Consider Zn2CdO3 (Imm2). Calculations with PBE in VASP 6.6.1 are used to find the thickness of a film with (010) faces at which its mean nearest-neighbour distance equals 1.949 Å, to within 0.003 Å. The setting cannot be varied freely here, because results can be obtained at 5.1, 10.2, 15.3 and 20.4 Å and at no other values.

We begin at 20.4 Å and obtain 2.014 Å. With the first setting taken from one end of the range, the value it gives is too high, and so the search can only continue in one direction. Moving on to 10.2 Å, we obtain 1.990 Å.

The last step went the right way but not far enough, so we continue further to 5.1 Å. This gives 1.950 Å. This falls within the tolerance, and with it the search ends after three runs in all.